Selection by gap between filled and empty levels from tellurium-doped crystals that contain sulfur

This entry searches 13 tellurium-doped crystals that contain sulfur for a gap between filled and empty levels of 1.732 eV within 0.070 eV, calculating one candidate at a time by PBEsol in the unnamed code. For each candidate, the table gives its distance to the site's neighbours from earlier calculations.

```
candidate     crystal structure                      defect  mean distance to neighbours (Å)
In4CdSb4S                   R3m  Te-doped, cell of 30 atoms                           2.9002
CuInS2                    I-42d  Te-doped, cell of 32 atoms                           2.7155
Cd4Se3S                      Cm  Te-doped, cell of 32 atoms                           2.7581
Zn5HgSeS5                  P3m1  Te-doped, cell of 48 atoms                           2.5504
Cd3SeS2                      Cm  Te-doped, cell of 36 atoms                           2.7552
Cd4Hg2SeS5                   Cm  Te-doped, cell of 36 atoms                           2.7578
Mg2ZnSe2S                Cmc2_1  Te-doped, cell of 48 atoms                           2.7079
GeS2                      I-42d  Te-doped, cell of 48 atoms                           2.5440
ZnAg2SnS4                 I-42m  Te-doped, cell of 32 atoms                           2.7134
ScInS2                 P6_3/mmc  Te-doped, cell of 32 atoms                           2.8938
CdHg2Se2S                Cmc2_1  Te-doped, cell of 36 atoms                           2.7673
Ag2HgSnSe2S2                 C2  Te-doped, cell of 32 atoms                           2.7565
Ga2Se2S                    Imm2  Te-doped, cell of 45 atoms                           2.6108
```

Among tellurium-doped crystals that contain sulfur, a larger distance to the site's neighbours has mostly gone with a smaller gap between filled and empty levels in earlier results. I let this guide which candidate to try.

I start with Te-doped Cd3SeS2 and obtain 0.721 eV. The value falls short of the target. Next comes Te-doped Ga2Se2S, with a smaller distance to the site's neighbours of 2.6108 Å, and it gives 1.236 eV. That is too low, so I turn to a crystal with a smaller distance to the site's neighbours: Te-doped GeS2, whose distance to the site's neighbours is 2.5440 Å. It gives 1.774 eV. With this result the crystal matches the target, and I stop.